Which of 11 crystals that contain cobalt has a density of states near the Fermi level of 0.867 states/eV per atom, within 0.020 states/eV per atom? The density of states near the Fermi level is calculated with PBE in CP2K for one candidate at a time.

Earlier calculations give the mean nearest-neighbour distance of each candidate, as listed below.

| candidate | structure | mean nearest-neighbour distance (Å) |
|---|---|---|
| CoPtSi2 | P2_1 | 2.37 |
| CoRu2Si6 | P-3m1 | 2.37 |
| HfGa2Co2 | I4/mmm | 2.45 |
| Al5CoRh4 | P4/m | 2.55 |
| TaCo3Ru3Mo | Pm | 2.59 |
| Ta2Co | I4/mcm | 2.57 |
| CoNi2PtSi4 | Pm | 2.31 |
| CoNiSiGe | P2_1 | 2.35 |
| CoPdSiGe | Pm | 2.36 |
| Ta3Co3SiGe2 | P-6 | 2.45 |
| In4CoAu | R-3m | 2.70 |

The choice of candidates rests on earlier results for crystals that contain cobalt: in these, a larger mean nearest-neighbour distance usually comes with a higher density of states near the Fermi level.

1. The calculation for the first candidate, CoNi2PtSi4, yields 0.292 states/eV per atom.
2. Since the value is too low, Ta2Co is chosen next for its larger mean nearest-neighbour distance of 2.57 Å. It yields 0.872 states/eV per atom.

The result agrees with 0.867 states/eV per atom within the tolerance, which identifies this crystal as the one sought.